Using revPBE in SIESTA, we calculate the ionisation energy of 13 films that contain aluminium one at a time until one reaches 5.626 eV, within 0.090 eV. The crystal structures entering these calculations had been relaxed with PBEsol in a prior step. For each candidate, the table below lists the band gap obtained in earlier calculations.

```
candidate           crystal structure                     film  band gap (eV)
Y3AlO6(010)                        Cm                    5.2 Å           3.04
ScAlN2(010)                      C2/m                    4.5 Å           0.38
AlGaInAs3(010)                     Cm                    8.2 Å           1.21
AlAs(10-10)                  wurtzite                   17.4 Å           1.62
GaAlN2(11-20)                    P3m1                    6.3 Å           2.41
GaAl3N4(11-20)                   P3m1                    7.8 Å           2.56
ScZnAlO4(11-20)                   R3m                    8.0 Å           3.37
Sc3AlIn2N6(100)                  C2/m                    9.5 Å           0.52
Al3Ga10C2(0001)                     –  12 Å, Al at the surface           0.15
YSc2AlN4(010)                      Cm                    7.9 Å           0.47
ScAlInN3(11-20)                  P3m1                    9.4 Å           0.45
VAlC2(11-20)                   P6_3mc                    6.6 Å           0.54
Al2GaIn3As3P3(010)                 Cm                   18.4 Å           1.15
```

The choice of candidates is guided by earlier results for films that contain aluminium, in which a larger band gap usually came with a higher ionisation energy. The first candidate is YSc2AlN4(010), and its ionisation energy comes out as 2.780 eV. Since the value is too low, we move to a crystal with a larger band gap, namely ScZnAlO4(11-20) at 3.37 eV. Its result is 5.612 eV. The search thus ends with this crystal, which matches the target of 5.626 eV within the tolerance. In total it took two runs.